Finding the pressure that gives MgGeSn4O6 (P4mm) a chosen lattice parameter a

At what pressure is the lattice parameter a of MgGeSn4O6 (P4mm) equal to 3.8189 Å, within 0.0020 Å? rev-vdW-DF2 calculations in VASP 6.6.1 give the answer. The available settings are 0, 1.5, 3, 4.5 and 6 GPa, and no others can be run.

Starting at 0 GPa gives 3.8435 Å. So far the result is too high. Because pressure usually shortens the lattice parameters, the search moves to 3 GPa, which gives 3.8199 Å. That result is close enough to 3.8189 Å. The search stops after two runs.